Which of these 14 crystals that contain yttrium has a band gap of 3.47 eV, within 0.08 eV? We find out by calculating one candidate after another with r2SCAN in VASP. All structures were first relaxed with PBEsol. The calculations here then started from them. The mean atomic mass of every candidate is already known:

| candidate | mean atomic mass (u) |
|---|---|
| YTaZnRe (F-43m) | 130 |
| YNbSN2 (P-6m2) | 48 |
| YTaB4 (Pmmm) | 52 |
| YAlGaN3 (Imm2) | 38 |
| YAu2 (I4/mmm) | 161 |
| Y6ScAlN8 (C2/m) | 45 |
| YAgSO (R3m) | 61 |
| YSc2In2N5 (R3m) | 48 |
| Y5GaN6 (P-6m2) | 50 |
| YRu3Pb2 (P6/mmm) | 134 |
| YAlO3 (cubic perovskite) | 33 |
| Y2Pt2BiSb (R3m) | 150 |
| Y5AlN6 (P31m) | 46 |
| LuYAu2Bi4 (P4mm) | 187 |

Earlier results on crystals that contain yttrium link the two properties. Where the mean atomic mass is higher, the band gap is mostly smaller, and this guides which candidate to try.

Y2Pt2BiSb first. Its band gap is 0.00 eV. The value falls short. A lower mean atomic mass should help, so YAlO3, at 33 u. It gives 3.43 eV. That settles it. This crystal is the one looked for.